## On the choice of pressure that gives K2Te (antifluorite) a desired density

The question here is at which pressure the density of K2Te (antifluorite) reaches 2.53 g/cm³, within 0.03 g/cm³, and calculations with PBE in CP2K are used to answer it. Only the settings 0, 1, 2 and 4 GPa are open to calculation, which means that the value in question has to be located within this fixed set.

We begin at 0 GPa, where the calculation gives 2.43 g/cm³. It is known that pressure raises the density. With the current value too low, this fixes the side on which the search must continue, and the run with 1 GPa returned 2.60 g/cm³. With 0 GPa and 1 GPa adjacent among the available settings and their results lying on opposite sides of 2.53 g/cm³, no setting remains that could satisfy the tolerance. The nearest result, 2.60 g/cm³, comes from 1 GPa. A linear estimate between the two suggests that the target would be met at about 0.6 GPa.